What we set out to find was the pressure that brought the minimum direct gap of BaSrTiSnO6 (Pmmm) to 2.775 eV within 0.030 eV, using PBE calculations in CP2K. Only the settings 0, 2.5, 5 and 7.5 GPa are admissible for the calculations.

Our first try was at 0 GPa, which came out at 2.527 eV. That first run, at the outermost setting, gave a value that was too low. Nothing lay past it, so we went the other way to 5 GPa, and the result was 2.834 eV.

Since 0 GPa and 5 GPa bracketed the target, we ran at 2.5 GPa, in between, and got 2.687 eV. We ran out of settings without a match. The neighbouring settings 2.5 GPa and 5 GPa bracketed 2.775 eV, yet both results missed the tolerance. Of the two, 5 GPa came closest, at 2.834 eV. Drawing a straight line between them put the target at roughly 4.0 GPa.